The task is to find the share of Na replaced by Ag at which NaLiS (half-Heusler) has a Debye temperature of 269.4 K, within 0.9 K. I use PBE calculations in VASP for it. Keep in mind that the setup allows 0, 25, 50, 75 and 100 % and nothing else.

I start at 75 % and get 267.4 K. That falls short of the target, but one run alone does not show which way to go. At 100 % I get 261.8 K.

The value gets worse, so the direction is wrong. At 25 %, on the other side, I get 287.6 K. The target lies between the results at 25 % and 75 %, so I try 50 %, which lies between them. It gives 272.1 K. Although 269.4 K falls between the results for the neighbouring settings 50 % and 75 %, neither of them comes within the tolerance, so the search ends without a match. Of the two, 75 % comes closest with 267.4 K, and interpolating linearly between them puts the target near 64 %.